I look among 12 crystals that contain aluminium for one with a minimum direct gap of 2.2 eV, to within 0.1 eV. Each candidate is calculated in turn with LDA in SIESTA. Table of mean nearest-neighbour distance for the candidates, taken from earlier calculations:

```
candidate         mean nearest-neighbour distance (Å)
AlIn5N6 (Cm)                                   2.0556
Al3AsP2 (I-4m2)                                2.3811
AlInSbP (R3m)                                  2.4772
AlB7P8 (Imm2)                                  1.8916
AlB2Sb2As (P3m1)                               2.2297
Al4GaP5 (Imm2)                                 2.3548
Ga3AlN4 (Cm)                                   1.9065
Al4Se3S (P3m1)                                 2.4122
Al3GaO6 (R-3)                                  1.8489
AlGaSbP (Pmm2)                                 2.4534
Ga3AlN4 (C2/m)                                 2.0542
ScAl2N3 (Immm)                                 2.0317
```

For crystals that contain aluminium, earlier results suggest that the minimum direct gap is mostly smaller where the mean nearest-neighbour distance is larger. I pick candidates on that basis.

I start with Ga3AlN4 (Cm): 2.7 eV. Since the value is too high, I pick ScAl2N3, whose mean nearest-neighbour distance is larger at 2.0317 Å. Result: 2.2 eV. This is the crystal I was looking for, and the search ends after two runs.